We want the biaxial strain in the (001) plane that brings the in-plane stress of Mg3BN3 (P4/mmm) to -6.9 GPa, with a tolerance of 0.6 GPa. To find it, we run calculations with r2SCAN in VASP 6.6.1 at several settings. The available settings are limited to -2, -1, +1 and +2 %.

At +2 %, the first calculation gives 5.3 GPa. With the result too high, we use a piece of physics: more stretching needs more tensile stress. That puts the next setting at -1 %, and the calculation gives -3.2 GPa. Drawing a straight line through the last two points, we expect the target near -2.3 %. We run the closest setting, -2 %, and get -6.7 GPa. That is within the tolerance of the target, so no further runs are needed.